# Target band gap among crystals of space group I-42m

Among 12 crystals of space group I-42m, the workflow seeks one with a band gap within 0.20 eV of 1.68 eV, calculating the band gap with revTPSS in VASP 6.6.1 for one candidate at a time. Structure relaxation was done separately, with PBE.

Candidates and their known mean atomic mass:

```
candidate    mean atomic mass (u)
Rb3NbTe4                   107.46
Zr2HfTiO8                   44.73
RbZr2InO6                   47.87
Ba3Sr3Pb2SO                113.73
In2CdSe4                    93.99
ZrHf3O8                     62.89
LuYAl2O6                    41.38
LaLuAl2O6                   46.38
SrLi4Pb3N4                  66.08
Rb3NbSe4                    83.15
KLaZr2O6                    45.64
Rb3NbO8                     39.78
```

Earlier results for crystals of space group I-42m indicate that those with a higher mean atomic mass mostly have a smaller band gap, and the search uses this.

First, Rb3NbO8 is calculated. Its band gap is 2.91 eV. This is too high, so the next candidate has a higher mean atomic mass: ZrHf3O8, with 62.89 u. It gives 4.53 eV. The result for ZrHf3O8 moved away from the target, against the rule of thumb, so mean atomic mass is not all that counts. The search continues. To lower the result, Rb3NbTe4 is tried, with a higher mean atomic mass of 107.46 u. It gives 1.65 eV. This crystal is the one sought, and the search ends.